Which of the crystals that contain cadmium has the wanted band gap

Among 8 crystals that contain cadmium, I looked for one with a band gap of 1.284 eV, give or take 0.100 eV. Each candidate was calculated separately with r2SCAN in VASP 6.6.1. Structural relaxation was done separately, with PBE, before any of these values were calculated. Here are the candidates with their known mean atomic mass:

| candidate | structure | mean atomic mass (u) |
|---|---|---|
| MgCdS2 | P3m1 | 50.21 |
| Cd2RhW | Heusler | 127.89 |
| HfAl2CdO6 | P-3m1 | 44.09 |
| Lu6CdAu | Pm-3 | 169.90 |
| CdSiGeSnO7 | P1 | 40.35 |
| Zn4CdSe5 | I-4m2 | 76.88 |
| Zn3CdTe4 | P3m1 | 102.37 |
| ZnCd3S4 | P-43m | 66.36 |

For crystals that contain cadmium, earlier results suggest that those with a higher mean atomic mass mostly have a smaller band gap. That helps narrow down which candidate to try.

1. Starting with HfAl2CdO6, the calculated band gap is 2.298 eV.
2. That's above the target. Next is Zn4CdSe5, whose mean atomic mass is higher at 76.88 u, and it gives 1.460 eV.
3. Since the result is above the target, I picked a crystal with a higher mean atomic mass, Cd2RhW with 127.89 u, and got 0.000 eV.
4. Since the result is below the target, I picked a crystal with a lower mean atomic mass, Zn3CdTe4 with 102.37 u, and got 1.336 eV.

This crystal fits 1.284 eV, which means the search is over after four runs.